Calculations with PBEsol in Quantum ESPRESSO 7.5, done one candidate at a time, are used to find which of 11 crystals of three elements has a mean nearest-neighbour distance of 2.52 Å within 0.03 Å.

The table lists the candidates with their known mean atomic masses.

| candidate | structure | mean atomic mass (u) |
|---|---|---|
| AgAu2N | P4/mmm | 129.0 |
| InAlN2 | P-4m2 | 42.5 |
| Si2GeN4 | P1 | 26.4 |
| In3SbAs2 | I-4m2 | 102.7 |
| Al4CuRh5 | P4/mmm | 68.6 |
| VAlRe2 | F-43m | 112.6 |
| CoNi5Cu2 | Pm | 59.9 |
| Zr4Ni7Ge6 | Im-3m | 71.3 |
| AlGaO3 | Imma | 28.9 |
| Ti2Ag5F13 | C2/m | 44.1 |
| CdSiN2 | R3m | 42.1 |

Within crystals of three elements, earlier results link a higher mean atomic mass to a larger mean nearest-neighbour distance in most cases, which guides the choice of candidates.

A first calculation, for CoNi5Cu2, yields 2.43 Å.

Since the result falls short of the target, Al4CuRh5 follows, its mean atomic mass being higher at 68.6 u. The result is 2.54 Å.

This is the crystal the search was looking for, found after two runs.